Of 10 copper-doped crystals, one was sought with a substitution energy of 2.5 eV, within 0.2 eV. The substitution energy was calculated candidate by candidate, using PBEsol in the unnamed code. Values of distance to the site's neighbours from earlier calculations, one per candidate:

| candidate | crystal structure | defect | mean distance to neighbours (Å) |
|---|---|---|---|
| MnZnNi6 | P4/mmm | Cu-doped, cell of 32 atoms | 2.4729 |
| CoNi3Si8 | Cmmm | Cu-doped, cell of 24 atoms | 2.3833 |
| TiO2 | I4_1/amd | Cu-doped, cell of 54 atoms | 1.9236 |
| LiFeP | P4/nmm | Cu-doped, cell of 24 atoms | 2.2984 |
| AlPt3 | P4/mbm | Cu-doped, cell of 32 atoms | 2.7737 |
| GaN | zinc blende | Cu-doped, cell of 32 atoms | 1.9728 |
| SiC | P3m1 | Cu-doped, cell of 70 atoms | 1.9926 |
| MgZnO2 | P3m1 | Cu-doped, cell of 32 atoms | 1.9813 |
| Mg2Pd3O8 | P6_3mc | Cu-doped, cell of 26 atoms | 1.9955 |
| Co5NiS8 | F-43m | Cu-doped, cell of 56 atoms | 2.1982 |

Among copper-doped crystals, a larger distance to the site's neighbours had mostly gone with a lower substitution energy in earlier results. The search was steered by this.

The first crystal calculated was Cu-doped Co5NiS8, with a result of 0.4 eV. Since the value was too low, the next candidate needed a smaller distance to the site's neighbours. Cu-doped Mg2Pd3O8, at 1.9955 Å, was run and gave 0.7 eV. To bring the value up toward the target, a smaller distance to the site's neighbours was tried: Cu-doped TiO2, at 1.9236 Å, which gave 10.1 eV. A straight line through the last two results put the target at a distance to the site's neighbours of about 1.9817 Å. Of those left, Cu-doped MgZnO2 came nearest (1.9813 Å) and gave 2.6 eV. That matched the target of 2.5 eV within the tolerance, and the search among crystals stopped here.